# Locating a required band gap among crystals of space group Pmc2_1 that contain sulfur

Aim: to find which of 13 crystals of space group Pmc2_1 that contain sulfur has a band gap of 2.571 eV, within 0.100 eV. The band gap is calculated with PBE in VASP, one candidate at a time.

Below is the known mean atomic mass of every candidate.

| candidate | mean atomic mass (u) |
|---|---|
| PbSnS2 | 97.51 |
| SrPbS2O8 | 40.58 |
| ZnCuS2 | 48.26 |
| BiSbS3 | 85.38 |
| Hf2TeSO10 | 48.33 |
| MgZnS2 | 38.45 |
| TaNbCu2S6 | 59.33 |
| LiHS | 13.34 |
| TaNbAg2S6 | 68.20 |
| TaNbAu2S6 | 86.02 |
| Mg2SeS | 39.91 |
| CdZnS2 | 60.48 |
| Li2TaNbS6 | 48.01 |

For crystals of space group Pmc2_1 that contain sulfur, previous results show that the band gap is mostly smaller where the mean atomic mass is higher. The next candidate is chosen with this in mind.

The search starts with LiHS, which gives 3.518 eV.

This is too high, so a crystal with a higher mean atomic mass is taken next: MgZnS2, with 38.45 u. It gives 2.636 eV.

This crystal meets the target of 2.571 eV, which concludes the search after two runs.